# Which of the crystals of space group R-3m that contain sulfur has the density of states near the Fermi level we want?

Among 15 crystals of space group R-3m that contain sulfur, we want one whose density of states near the Fermi level comes to 0.548 states/eV per atom, within 0.040 states/eV per atom. The calculations use PBEsol in VASP, one candidate at a time. The table below lists the mean nearest-neighbour distance for each candidate, taken from earlier calculations.

<table>
<tr><th>candidate</th><th>mean nearest-neighbour distance (Å)</th></tr>
<tr><td>Cd2SeS</td><td>2.7497</td></tr>
<tr><td>NbGaS4</td><td>2.5245</td></tr>
<tr><td>NbInS4</td><td>2.5483</td></tr>
<tr><td>Sc2AsS</td><td>2.6369</td></tr>
<tr><td>TaVS2</td><td>2.4621</td></tr>
<tr><td>Ga3Pb2S2</td><td>2.8120</td></tr>
<tr><td>HfTiS4</td><td>2.4689</td></tr>
<tr><td>Cd5TeS4</td><td>2.7298</td></tr>
<tr><td>Tl2Ni3S2</td><td>2.3180</td></tr>
<tr><td>In2Ni3S2</td><td>2.2999</td></tr>
<tr><td>LiMoS2</td><td>2.4675</td></tr>
<tr><td>TaHgS2</td><td>2.6674</td></tr>
<tr><td>Cd5TeSe2S2</td><td>2.7783</td></tr>
<tr><td>Co3Ge2S2</td><td>2.2379</td></tr>
<tr><td>Fe2Ni3S2</td><td>2.2191</td></tr>
</table>

To choose well, we use what earlier results show for crystals of space group R-3m that contain sulfur, namely that a larger mean nearest-neighbour distance mostly comes with a lower density of states near the Fermi level.

The first candidate is Cd5TeS4, which gives 0.137 states/eV per atom. Too low. So we look for a smaller mean nearest-neighbour distance and choose TaVS2, at 2.4621 Å. Its result is 1.107 states/eV per atom. A straight line through the last two results puts the target at a mean nearest-neighbour distance of about 2.6164 Å. Of the crystals left, Sc2AsS comes nearest, with 2.6369 Å, and it gives 0.374 states/eV per atom. The linear estimate from the last two results is a mean nearest-neighbour distance of about 2.5954 Å. Among those left, NbInS4 is nearest at 2.5483 Å, and its result is 0.472 states/eV per atom. Following a straight line through the two latest results, we want a mean nearest-neighbour distance near 2.4796 Å. HfTiS4, with 2.4689 Å, is the closest one left. It gives 0.412 states/eV per atom. HfTiS4 moved us away from the target, which the rule of thumb did not predict. This shows that the mean nearest-neighbour distance is only part of the story. We continue the search. We are below the target, which points to a smaller mean nearest-neighbour distance. The next candidate is LiMoS2, with a mean nearest-neighbour distance of 2.4675 Å, and it gives 0.570 states/eV per atom. This crystal matches the target of 0.548 states/eV per atom, so we are done after six runs.